This search goes through 13 crystals that contain lead, one at a time, until one shows a band gap of 0.489 eV within 0.090 eV. Method: PBEsol in VASP. Before these runs, all structures were relaxed using PBE.

Candidates with their known mean atomic mass:

| candidate | structure | mean atomic mass (u) |
|---|---|---|
| BaSrTiPbO6 | Pmm2 | 57.6 |
| ScNb2AlPb4O12 | Amm2 | 63.9 |
| Si5Ge5Pb2 | P3m1 | 76.5 |
| HgPbSeS | P3m1 | 129.7 |
| GaHg2PtPb2 | R-3m | 180.1 |
| Zr2Pb3O7 | I4/mmm | 76.3 |
| GePb3C2 | Pm | 119.7 |
| ZrTi2Pb3O9 | Cmm2 | 63.5 |
| SnPbO2 | R3m | 89.5 |
| Sr2TiPbO6 | P4/mmm | 52.6 |
| CdSnPb4Te6 | P-3m1 | 152.1 |
| Pt6PbSb | P4/mmm | 187.4 |
| HfTiPb2O6 | P4/mmm | 73.7 |

Among crystals that contain lead, a higher mean atomic mass has mostly gone with a smaller band gap in earlier results, so that guides which candidate to try.

Starting with ScNb2AlPb4O12: 2.327 eV. That is too high, so the next candidate should have a higher mean atomic mass: CdSnPb4Te6, with 152.1 u, which gives 0.514 eV. That matches the target of 0.489 eV within the tolerance. Search done after two runs.